We search 9 crystals of space group P3m1 that contain tellurium for a minimum direct gap of 0.826 eV, allowing 0.030 eV. One candidate at a time is calculated with LAK in VASP 6.6.1. The geometries are those obtained by relaxing each crystal with rev-vdW-DF2. For all candidates, the mean atomic mass is known in advance:

```json
[
  {"candidate": "WMo3Te2Se6", "mean atomic mass (u)": 100.1},
  {"candidate": "GeBi2Sb2Te7", "mean atomic mass (u)": 135.6},
  {"candidate": "W3MoTe3Se5", "mean atomic mass (u)": 118.8},
  {"candidate": "WMoTe2S2", "mean atomic mass (u)": 99.9},
  {"candidate": "Mo2Te3Se", "mean atomic mass (u)": 108.9},
  {"candidate": "W2Te2SeS", "mean atomic mass (u)": 122.3},
  {"candidate": "Pb2SbAsTe5", "mean atomic mass (u)": 138.8},
  {"candidate": "InGe2BiTe5", "mean atomic mass (u)": 123.0},
  {"candidate": "ScGe2SbTe5", "mean atomic mass (u)": 105.6}
]
```

Earlier results hold a useful trend for crystals of space group P3m1 that contain tellurium. Their minimum direct gaps mostly fall as their mean atomic masses rise, so a higher mean atomic mass points to a smaller minimum direct gap, and this guides the choice.

We start with ScGe2SbTe5 and obtain 0.223 eV. Below the target: the next choice is WMoTe2S2, with a lower mean atomic mass of 99.9 u, giving 1.390 eV. The linear estimate from the last two results places the target near a mean atomic mass of 102.7 u. The closest candidate left is WMo3Te2Se6 (100.1 u), which yields 1.062 eV. Outcome of the search: no crystal found. The guiding rule, applied to the data collected, narrows the mean atomic mass of the wanted crystal to the range from 100.1 u to 105.6 u. No candidate left untried has a mean atomic mass inside it. Closest so far: WMo3Te2Se6, at 1.062 eV.